## Finding the pressure at which Pb6Se5S (C2/m) reaches a target density

The aim was to find the pressure that brings the density of Pb6Se5S (C2/m) to 8.296 g/cm³, within a tolerance of 0.050 g/cm³, on the basis of PBE calculations carried out in VASP. Runs can be carried out only at 0, 1, 2 and 4 GPa, with no intermediate settings.

We began at 1 GPa, which yields 7.975 g/cm³. With the current value too low, the choice of the next setting follows from the fact that pressure raises the density. Accordingly, 4 GPa is calculated next and yields 8.395 g/cm³. With the target bracketed by the runs at 1 GPa and 4 GPa, the intermediate setting 2 GPa was tried next and yields 8.123 g/cm³. The target of 8.296 g/cm³ lies between the results for the neighbouring settings 2 GPa and 4 GPa, but neither result is within the tolerance. The closer of the two is 4 GPa, with 8.395 g/cm³, and a straight line between the two results reaches the target at about 3.3 GPa.